Finding a suitable lattice parameter c among crystals of space group Ibam

The task is to find, among 11 crystals of space group Ibam, a crystal whose lattice parameter c is 6.094 Å, to within 0.060 Å. Each candidate is calculated in turn with PBE+D3(BJ) in GPAW. The following table lists the candidates together with their mean atomic mass, which is already known.

```
candidate  mean atomic mass (u)
SiS2                      30.74
BeF2                      15.67
ZnCl2                     45.43
BeI2                      87.60
GeS2                      45.58
BeBr2                     56.27
GeSe2                     76.86
BeCl2                     26.64
SnSe2                     92.22
SiSe2                     62.01
CdCl2                     61.10
```

For crystals of space group Ibam, a higher mean atomic mass has mostly gone together with a larger lattice parameter c in earlier results. We use this to decide which candidate to try.

Our first choice is SnSe2, and its lattice parameter c turns out to be 6.637 Å.

This is too high, so a crystal with a lower mean atomic mass comes next: GeSe2, with 76.86 u. It gives 6.128 Å.

That is close enough to 6.094 Å, and the search ends with this crystal.